Which of 9 crystals that contain germanium has a minimum direct gap of 4.2 eV within 0.1 eV? To answer this, the minimum direct gap was calculated candidate by candidate using MVS in VASP 6.6.1. Prior to these calculations, the crystal structures were relaxed with r2SCAN.

The following table lists the known mean atomic mass of each candidate.

| candidate | structure | mean atomic mass (u) |
|---|---|---|
| CdGeP2 | I-42d | 62 |
| ZnGeO3 | R3c | 37 |
| CdGeN2 | I-42d | 53 |
| MgGeO3 | Cmcm | 29 |
| Si3Ge4Sn | R3m | 62 |
| CdGeAs2 | I-42d | 84 |
| GeSn3O8 | C2/m | 46 |
| Si2GeSn3N8 | Cm | 43 |
| NbRhGe | half-Heusler | 89 |

For crystals that contain germanium, earlier results indicate that the minimum direct gap tends to be smaller when the mean atomic mass is higher. This was used to select the next candidate.

1. First, Si3Ge4Sn was calculated. The result is 0.7 eV.
2. This is below the target, so a crystal with a lower mean atomic mass was chosen next: MgGeO3, whose mean atomic mass is 29 u. It gives 4.2 eV.

This crystal is the one sought, and the search ends after two runs.